**A step-by-step search among films with (11-20) faces for a target ionisation energy**

We have 10 films with (11-20) faces. We want one with an ionisation energy of 7.0 eV, give or take 0.1 eV. Each candidate is calculated separately with vdW-DF-cx in VASP. Before these calculations, the structures were relaxed. The method used for that step was r2SCAN. We already know the band gap for every candidate from earlier calculations. Here they are.

| candidate | crystal structure | film | band gap (eV) |
|---|---|---|---|
| InBiTe2(11-20) | R-3m | 9.0 Å | 0.3 |
| SnPb2Se3(11-20) | P-3m1 | 8.6 Å | 0.8 |
| Cd2SeS(11-20) | P3m1 | 8.4 Å | 1.7 |
| InP(11-20) | wurtzite | 10.4 Å | 1.2 |
| SrBi2O6(11-20) | P-31m | 11.1 Å | 0.9 |
| AlBSbN(11-20) | P3m1 | 3.4 Å | 1.7 |
| Al3Ga2Sb5(11-20) | R3m | 8.7 Å | 0.7 |
| LiBC(11-20) | P6_3/mmc | 8.2 Å | 1.2 |
| LiNbO3(11-20) | R3c | 10.3 Å | 3.1 |
| ZnHgTeSe(11-20) | P3m1 | 8.6 Å | 1.1 |

Earlier results for films with (11-20) faces show a trend. Those with a larger band gap mostly have a higher ionisation energy. We use this to guide our choice.

We start with Cd2SeS(11-20). The calculation gives 6.0 eV.

The value lies below the target. The next candidate should have a larger band gap. LiNbO3(11-20) has 3.1 eV, and it gives 7.0 eV.

This crystal is the one we wanted. The search ends after two runs.